The question is this. At which pressure does the volume per atom of Ba2TiSnO6 (P4/mmm) reach 13.45 Å³, within 0.06 Å³? We answer it with calculations using PBE in VASP. The choice is restricted. Runs are possible at 0, 4, 8 and 16 GPa, and not at values in between.

We start at 0 GPa. The result is 13.91 Å³. Here the result is too high. Since pressure lowers the volume per atom, we can tell where to look rather than guess. The next run uses 8 GPa, and it yields 13.25 Å³. Drawing a straight line through the last two results, we expect the target near 5.6 GPa. We run at 4 GPa, the closest setting available, and obtain 13.56 Å³. The search ends without a match. The results for 4 GPa and 8 GPa bracket 13.45 Å³, yet neither falls within the tolerance. We keep 4 GPa as the closest, at 13.56 Å³. A linear estimate places the target near 5.4 GPa.